# Finding the biaxial strain in the (001) plane at which GeO2 (Pbcn) attains a chosen minimum direct gap

I sought the biaxial strain in the (001) plane at which the minimum direct gap of GeO2 (Pbcn) reaches 1.65 eV within 0.02 eV, using PBEsol calculations in SIESTA 5.4.2. Calculations can be carried out only at the following settings: -1.5, -0.75, 0, +0.75 and +1.5 %.

My first run used 0 % and gave a value of 1.46 eV.

With the result below the target and no direction yet known, I tried −1.5 % next, which gave 1.65 eV. This is close enough to 1.65 eV to fall within the tolerance, so no further runs were needed.